Tuning the biaxial strain in the (100) plane to reach a chosen density in LiBeAs (P4/nmm)

Which biaxial strain in the (100) plane brings the density of LiBeAs (P4/nmm) to 3.67 g/cm³? We accept anything within 0.02 g/cm³. To find out, we run LDA in Quantum ESPRESSO. Nothing between the listed points is computed. The available settings are -3, -1.5, 0, +1.5 and +3 %.

Start with −3 %. The value comes out at 3.89 g/cm³. The value came out too high. What we know is that stretching a crystal usually lowers its density. So −1.5 % is the sensible next step. It gives 3.79 g/cm³. From a straight line through the last two runs, the target sits at roughly +0.3 %. Running at 0 %, the closest option, gives 3.68 g/cm³. That is close enough to the target. The search took three runs.